Calculations with PBEsol, performed in CP2K 2026.2, are used to locate the biaxial strain in its plane at which CdPSe3 (single layer) has a band gap of 1.10 eV, within 0.02 eV. Calculations are available only at the following settings: 0, +1, +2 and +4 %.

An initial run is made at 0 %, and it gives 1.34 eV. Since the first run already used an extreme setting and its result came out too high, there was no choice about the direction of the next step. That step was +2 %, with a result of 1.11 eV. That is close enough to the target of 1.10 eV, so the search stops after two runs.